## Determination of the thickness of a film with (11-20) faces that gives Ta2CS (R-3m) a prescribed mean nearest-neighbour distance

The aim is to establish the thickness of a film with (11-20) faces for which the mean nearest-neighbour distance of Ta2CS (R-3m) lies within 0.002 Å of 2.265 Å. To this end, runs at several settings were made with r2SCAN in the unnamed plane-wave code. The available settings are restricted to 4.9, 8.1, 11.3 and 14.6 Å, and no intermediate values can be computed.

A first calculation at 8.1 Å yields 2.244 Å. This is too low. Since a single run does not show in which direction to proceed, a second run is made at 4.9 Å. It gives 2.230 Å. The preceding step led away from the target. At 11.3 Å, on the other side, the value obtained is 2.256 Å. The direction was right, the distance too small. A run at 14.6 Å, beyond the last setting, gives 2.266 Å. This result agrees with the target of 2.265 Å within the tolerance, and the search ends after four runs.